At what biaxial strain in the (001) plane does Pd (fcc) reach a mean nearest-neighbour distance of 2.736 Å, to within 0.001 Å? To find out, we run MEAM calculations in LAMMPS at several settings. The settings available for a run are 0, +0.75, +1.5 and +2.25 %, and nothing in between.

We start at 0 % and get 2.750 Å. With the first run at the end of the range already too high, every remaining candidate lies on one side. The workflow picks +0.75 % and obtains 2.745 Å. From the last two runs, a linear estimate lands at about +2.10 %. The closest setting we have is +2.25 %. There the value is 2.736 Å. The result falls within the tolerance, which completes the search.